The aim is to find which of 10 crystals that contain mercury has a volume per atom of 28.396 Å³, to within 0.700 Å³. The volume per atom is calculated for one candidate at a time with SevenNet-l3i5+D3(BJ) in SevenNet. The candidates are listed below with their mean atomic mass, which is already known.

| candidate | mean atomic mass (u) |
|---|---|
| CdHgS2 (P3m1) | 94.3 |
| MgZn2Hg2Te3S2 (Pm) | 100.3 |
| Mg4HgO5 (Immm) | 37.8 |
| Zn3HgTe4 (P3m1) | 113.4 |
| Cu2HgSnS4 (I-42m) | 71.8 |
| Zn3CdHg2O6 (Cm) | 67.1 |
| HgPb2I6 (P3m1) | 152.9 |
| Mg2ZnHgSe4 (Cm) | 78.8 |
| HgAs2O6 (P-31m) | 49.6 |
| ZnHgSeS (R3m) | 94.3 |

For crystals that contain mercury, previous results suggest that the volume per atom is mostly larger when the mean atomic mass is higher, and the candidates are chosen with this in mind. ZnHgSeS is tried first and gives 24.147 Å³. Too low, so Zn3HgTe4 is chosen next for its higher mean atomic mass of 113.4 u. Its result is 29.901 Å³. A straight line through the last two results puts the target at a mean atomic mass of about 108.4 u. Of the candidates left, MgZn2Hg2Te3S2 comes nearest (100.3 u), and it gives 27.921 Å³. This is the crystal that matches 28.396 Å³, so the search finishes here.